## Selecting from crystals that contain lead by band gap

Which of 15 crystals that contain lead reaches a band gap of 2.0 eV, within 0.2 eV? Each candidate is calculated in turn with GLLB-SC in GPAW. The calculations start from structures relaxed earlier with PBEsol. Each candidate's mean atomic mass, known beforehand, is given below.

| candidate | structure | mean atomic mass (u) |
|---|---|---|
| Pb6Te3Se2S | P3m1 | 151.3 |
| SnPb2TeSe2 | I4mm | 136.4 |
| CsPb2Cl5 | I4/mcm | 90.6 |
| ZrSnPb2O6 | P4mm | 72.0 |
| TaGaPb2N4 | P4mm | 90.1 |
| CdGePbTe4 | I-4 | 128.9 |
| ZrTiPb2O6 | I4mm | 64.9 |
| SnPb4S5 | C2/m | 110.8 |
| BaSrPbF6 | P3m1 | 60.7 |
| HfTiPb2O6 | R3m | 73.7 |
| MgPbSe2 | P3m1 | 97.4 |
| BaPbTe2 | P4/mmm | 149.9 |
| Pb3Te2Se | P-3m1 | 159.3 |
| SnPbTeSe | R3m | 133.1 |
| Si3PbC4 | Amm2 | 42.4 |

Among crystals that contain lead, a higher mean atomic mass has mostly come with a smaller band gap in earlier results, which guides the selection.

The calculation for Pb6Te3Se2S, taken first, yields 1.2 eV.

Since the result is too low, SnPb2TeSe2 is taken next, with its lower mean atomic mass of 136.4 u. It gives 0.5 eV.

Against expectation from the mean atomic mass, the result for SnPb2TeSe2 lies further from the target. Further candidates follow. Since the result is too low, MgPbSe2 is taken next, with its lower mean atomic mass of 97.4 u. It gives 2.1 eV.

The crystal sought is thus found, its value meeting the target of 2.0 eV within the tolerance.